Goal: a mean nearest-neighbour distance of 2.2271 Å for Ba2TaSnO6 (P4/mmm), within 0.0010 Å, by varying the biaxial strain in the (001) plane. All runs use PBEsol in the unnamed code. Calculations can be run at 0, +1.5, +3 and +4.5 % and at no other settings.

At +1.5 %, the first calculation gives 2.2208 Å.

The value is too low, and stretching a crystal usually moves its atoms apart. The next setting is therefore +3 %, with a result of 2.2277 Å.

That is close enough to 2.2271 Å, and no further runs are made.